Screening crystals of three elements for one particular transverse speed of sound

Here are 9 crystals of three elements. We want one whose transverse speed of sound comes to 1.51 km/s, within 0.06 km/s. Candidates are calculated one after another with PET-OMat-S in UPET.

The mean nearest-neighbour distance of every candidate is known from previous calculations. Here they are.

```
candidate         structure  mean nearest-neighbour distance (Å)
Li2VTe2               P-4m2                                2.767
CoNiRu                 I4mm                                2.510
Co6NiPd                  Pm                                2.478
MnCo2Ni                P4mm                                2.466
In2Ni3Bi2              C2/m                                2.638
FeNi3Pt4               P4mm                                2.587
Ge4Sn3S7               C2/m                                2.687
SrHfO3     cubic perovskite                                2.241
AlCoCu                 P3m1                                2.488
```

Earlier results for crystals of three elements show a pattern. Those with a larger mean nearest-neighbour distance mostly have a lower transverse speed of sound. That helps steer the search. We start with SrHfO3. The calculation gives 3.65 km/s. That is too high, so the next candidate should have a larger mean nearest-neighbour distance. The choice is Ge4Sn3S7, whose mean nearest-neighbour distance is 2.687 Å. It gives 2.58 km/s. This is above the target. A candidate with a larger mean nearest-neighbour distance should help, and Li2VTe2 has one, at 2.767 Å. Its result is 1.50 km/s. That makes this crystal the answer. It took three runs to find it.